Target: a Debye temperature of 306 K, within 9 K, among 16 crystals that contain copper. Candidates are calculated sequentially with PBE in VASP.

Earlier calculations give the following values of volume per atom for the candidates.

| candidate | volume per atom (Å³) |
|---|---|
| MnAlCoCu (P4mm) | 12.574 |
| TaCu3SeS3 (R3m) | 21.947 |
| TaCu (P4/mmm) | 15.154 |
| Cu4SeS (Amm2) | 17.757 |
| Al2CuRu (P4/mmm) | 13.469 |
| NbCu3SeS3 (R3m) | 21.792 |
| CuIr (P4/mmm) | 13.432 |
| ScInCu2O4 (P-3m1) | 13.673 |
| AlNiCu (P3m1) | 12.569 |
| Al2CuAg (Imm2) | 15.369 |
| CuIr (WC type) | 13.558 |
| V6NiCu (Pm-3) | 12.904 |
| MgCuSb (half-Heusler) | 20.361 |
| Al5Ni3Cu2 (P4/mmm) | 12.576 |
| TaCuO3 (R-3c) | 11.326 |
| KCuO (P4/mmm) | 19.834 |

Among crystals that contain copper, a larger volume per atom has mostly gone with a lower Debye temperature in earlier results. The search uses this to decide which candidate to try. We begin with TaCu3SeS3, which gives 254 K. Too low. The next choice is KCuO, whose volume per atom of 19.834 Å³ is smaller, and it yields 327 K. The last two results, joined by a straight line, indicate a volume per atom of around 20.442 Å³. The closest candidate still available is MgCuSb (20.361 Å³). Its result is 305 K. With this result inside the tolerance, the crystal sought has been found.